Reaching a set density in HfTaGeO6 (Imm2) by adjusting the pressure

At which pressure does the density of HfTaGeO6 (Imm2) come to 9.72 g/cm³, within 0.03 g/cm³? Calculations with r2SCAN in VASP answer this. The data set covers 0, 5, 10 and 15 GPa and no intermediate settings.

First, at 0 GPa: 9.53 g/cm³.

It is known that pressure raises the density. With the current value too low, the next setting is 5 GPa, and it gives 9.73 g/cm³.

With the target of 9.72 g/cm³ met within the tolerance, the search ends.